For CsCaBr3 (cubic perovskite), which pressure gives a lattice parameter a of 5.422 Å, within 0.020 Å? We answer this with calculations in the chgnet package, using CHGNet 0.3.0. Calculations can be run only at the following settings: 0, 1.5, 3 and 6 GPa.

Starting at 1.5 GPa, we obtain 5.653 Å.
The value so far is too high. Since pressure usually shortens the lattice parameters, the next setting to try is 6 GPa, which gives 5.423 Å.
The result falls within the tolerance, so no further runs are needed. In all, two runs were made.